The target is a mean nearest-neighbour distance of 1.9561 Å for MgO (wurtzite), within 0.0020 Å. To find the thickness of a film with (10-10) faces that gives it, runs with MACE-MPA-0 in MACE 0.3.16 were made. For this search, the permitted settings are 5.7, 8.6, 11.4 and 14.3 Å and no others.

With the first setting, 8.6 Å, the value is 1.9368 Å.

The result falls short of the target. To find which way to move, a second run is made at 14.3 Å, with 1.9560 Å.

This lies within the tolerance, and the search ends here.